We search 13 crystals that contain tantalum for one with a formation energy of -0.9304 eV/atom, within 0.0800 eV/atom, computing candidates one by one with PBEsol in SIESTA.

For each candidate, the mean nearest-neighbour distance from earlier calculations is as follows.

```
candidate   structure  mean nearest-neighbour distance (Å)
TaWC             P3m1                                 2.14
TaHgS2           R-3m                                 2.66
TaNbAl2Se8       C2/m                                 2.52
TaVTe4           P2/m                                 2.73
HfTa3Si4           Pm                                 2.51
TiTaSi3Ge          C2                                 2.56
Ti3Ta2CN4          Cm                                 2.15
TaNb3Sb4         Pmm2                                 2.79
Ta4Nb4P7C        Imm2                                 2.44
TaNb3N4          Pmm2                                 2.21
TaSiC          P3_212                                 2.33
TaNb2VO8         Cmmm                                 1.98
TaNbBi2            Pc                                 2.86
```

Earlier results for crystals that contain tantalum show that those with a larger mean nearest-neighbour distance mostly have a higher formation energy. This guides the choice of candidates. A first run on TaHgS2 yields -0.8336 eV/atom. With the result too high, we turn to TiTaSi3Ge, which has a smaller mean nearest-neighbour distance (2.56 Å). Result: -0.5554 eV/atom. With TiTaSi3Ge, the value moved away from the target despite the rule of thumb. Since mean nearest-neighbour distance does not settle it alone, the search continues. With the result too high, we turn to Ta4Nb4P7C, which has a smaller mean nearest-neighbour distance (2.44 Å). Result: -0.8992 eV/atom. With this result, the crystal that was looked for is found after three runs.